Candidate search by effective electron mass across crystals of space group P-3m1

To find which of 13 crystals of space group P-3m1 reaches an effective electron mass of 0.235 mₑ (within 0.020 mₑ), candidates were run one by one with LDA (VWN) in FLEUR. Relaxation of the crystal structures had been carried out with rev-vdW-DF2 beforehand. For each candidate, the minimum direct gap is already known from earlier calculations:

```
candidate  minimum direct gap (eV)
Lu2Ge2O5                     0.832
Sc4GeTe7                     0.958
GeBi4Te7                     0.356
WMoO4                        1.212
Ca2Bi2Se5                    0.699
Ba2Bi2Se5                    0.412
Sc2Ge2S5                     0.863
Sc2Ge2Te5                    0.800
HfSnS4                       1.454
ZnCdSe2                      0.780
Sr2Bi2Se5                    0.526
Sc2Ge2Se5                    0.721
Sc2Ge2O5                     0.999
```

As earlier results for crystals of space group P-3m1 show, a larger minimum direct gap usually means a larger effective electron mass. Candidates are chosen with this in mind.

Run 1: Lu2Ge2O5, with 0.356 mₑ. With the result too high, the search moves to Ca2Bi2Se5, whose minimum direct gap is 0.699 eV, a smaller value. It yields 0.178 mₑ. Linear estimate from the last two results: a minimum direct gap of about 0.742 eV. The closest candidate left is Sc2Ge2Se5, at 0.721 eV, which yields 0.224 mₑ. Sc2Ge2Se5 meets the target with 0.224 mₑ, after three runs.